A search over crystals of space group R3m for a chosen value of volume per atom

To find a volume per atom of 33.475 Å³, within 0.800 Å³, among 14 crystals of space group R3m, we calculate the volume per atom of single candidates in turn, with PBE+D3(BJ) in VASP 6.6.1. Before any calculation, we already know the mean atomic mass of each candidate, as listed below.

| candidate | mean atomic mass (u) |
|---|---|
| RbK3Se2Br6Cl6 | 58.5 |
| Sb2TeSe2 | 105.8 |
| YInCl2 | 68.7 |
| TaTeS | 113.5 |
| TaVMo2O11 | 40.0 |
| NbW3Te4S4 | 106.9 |
| VGaGe2 | 66.5 |
| ScAuH2F2 | 47.0 |
| WMoS4 | 68.0 |
| Mo4Se7S | 80.7 |
| HgCdTe2 | 142.1 |
| Ni2TeSe | 81.0 |
| ZrMoS4 | 52.6 |
| Hg2AsI | 150.8 |

To choose the next candidate, we use a trend seen in earlier results for crystals of space group R3m: where the mean atomic mass is higher, the volume per atom is mostly larger as well.

1. Starting with NbW3Te4S4, we obtain 20.793 Å³.
2. Since we are below the target, we choose a crystal with a higher mean atomic mass. Hg2AsI, at 150.8 u, gives 33.982 Å³.

The result for Hg2AsI, 33.982 Å³, meets the target. Two runs were needed in all.